# Adjustment of pressure toward a set mean nearest-neighbour distance for Bi (P4/nmm)

The mean nearest-neighbour distance of Bi (P4/nmm) was to be brought to 3.2488 Å, within 0.0020 Å, by choosing the pressure. Each run used MACE-MPA-0 in MACE. Runs were possible only at 0, 0.5, 1, 1.5 and 2 GPa.

Run 1 was made at 0 GPa and gave 3.2797 Å. The value so far was too high. Since pressure usually brings the atoms closer together, the next run used 0.5 GPa, which gave 3.2691 Å. From a straight line through the last two points, the target lay at about 1.46 GPa. A run at the nearest available setting, 1.5 GPa, returned 3.2484 Å. That met the target of 3.2488 Å within the tolerance, which closed the search.

For reference, each run is listed below in order of execution.

```
pressure (GPa)	mean nearest-neighbour distance (Å)
0	3.2797
0.5	3.2691
1.5	3.2484
```